**Tuning the volume per atom of CsLiBr2 (P4/nmm) by biaxial strain in the plane normal to [001]**

At which biaxial strain in the plane normal to [001] does the volume per atom of CsLiBr2 (P4/nmm) reach 33.68 Å³, within 0.08 Å³? This was determined by r2SCAN calculations in the unnamed plane-wave code. Calculations are available only at -0.72, 0, +0.37, +1.5 and +3.95 %.

The search begins at 0 %, where the result is 33.44 Å³. So far the value is too low. It is known that stretching a crystal usually gives it more volume. The search therefore continues with +0.37 %, and the result is 33.65 Å³. The result is within the tolerance, so no further runs are needed. The search required two runs in total.